The target is a minimum direct gap of 2.365 eV, within 0.100 eV, and the candidates are 12 crystals that contain bismuth. Calculations with r2SCAN+D4 in VASP are run for one of them at a time. Before these calculations, the structures had been relaxed with a different method, PBE+D3(BJ). We already know the mean atomic mass of all candidates, as follows.

| candidate | mean atomic mass (u) |
|---|---|
| BiSBr (Pnma) | 107.0 |
| BiSbTeSe2 (R3m) | 123.3 |
| Bi2Te3 (R-3m) | 160.2 |
| Bi2Se3 (Pnma) | 131.0 |
| Bi2I5Br (Cm) | 141.5 |
| Ca4BiI5 (I4/mmm) | 100.4 |
| InBiSe3 (R3m) | 112.1 |
| BiSb3Te3Se3 (R3m) | 119.4 |
| BiClO (Pnma) | 86.8 |
| Bi4BrCl3O4 (Amm2) | 90.5 |
| Bi3SbTe6 (Cm) | 151.4 |
| Bi3Te2Se (P3m1) | 160.2 |

For crystals that contain bismuth, earlier results suggest that where the mean atomic mass is higher, the minimum direct gap is mostly smaller. That points us toward the next candidate.

The first candidate is Bi3SbTe6, and its minimum direct gap comes out as 0.347 eV.

The value falls short, so we go to BiSBr, whose mean atomic mass of 107.0 u is lower. We obtain 2.344 eV.

This is the crystal we were looking for, and the search ends here.